We search 10 crystals of space group P6_3/mmc for a density of 5.265 g/cm³ within 0.200 g/cm³, running PBEsol+D3(BJ) in GPAW on one candidate after another.

We have the mean atomic mass for all candidates in advance, as listed here.

<table>
<tr><th>candidate</th><th>mean atomic mass (u)</th></tr>
<tr><td>NaLiS2</td><td>23.51</td></tr>
<tr><td>GaSe</td><td>74.35</td></tr>
<tr><td>AlAgO2</td><td>41.71</td></tr>
<tr><td>Al</td><td>26.98</td></tr>
<tr><td>Li2S</td><td>15.31</td></tr>
<tr><td>GeC</td><td>42.32</td></tr>
<tr><td>GaS</td><td>50.89</td></tr>
<tr><td>Li3N</td><td>8.71</td></tr>
<tr><td>GaCuO2</td><td>41.32</td></tr>
<tr><td>AlCuO2</td><td>30.63</td></tr>
</table>

Within crystals of space group P6_3/mmc, a higher mean atomic mass mostly means a higher density, as earlier results show. This trend steers the selection.

The search begins with Li3N. Its density comes out at 1.778 g/cm³. That is too low, so the next candidate has a higher mean atomic mass: GeC, at 42.32 u. It gives 4.148 g/cm³. A straight line through the last two results puts the target at a mean atomic mass of about 58.16 u. The closest remaining candidate is GaS, at 50.89 u, and it gives 4.098 g/cm³. The result for GaS moves away from the target, against the rule of thumb, so mean atomic mass is not the only factor. The search continues. To raise the value, we pick a crystal with a higher mean atomic mass, GaSe at 74.35 u. It gives 5.314 g/cm³. This crystal satisfies the target of 5.265 g/cm³ within the tolerance, and the search closes after four runs.